The question here is simple: which strain along [001] under uniaxial stress gives BaSnO3 (cubic perovskite) a minimum direct gap of 2.98 eV, to within 0.01 eV? We answer it step by step with HSE06 calculations in the unnamed code. You cannot pick any setting you like, though. A run can be carried out at -1, 0, +1 and +2 % only.

A first run at 0 % returns 3.05 eV. Since the result is too high and one point tells us nothing about the direction, we add a run at +2 %. This gives 2.90 eV. Fitting a straight line to the last two runs puts the target at about +0.9 %. Running at the nearest available setting, +1 %, we obtain 2.98 eV. This is near enough to 2.98 eV, so we stop after three runs.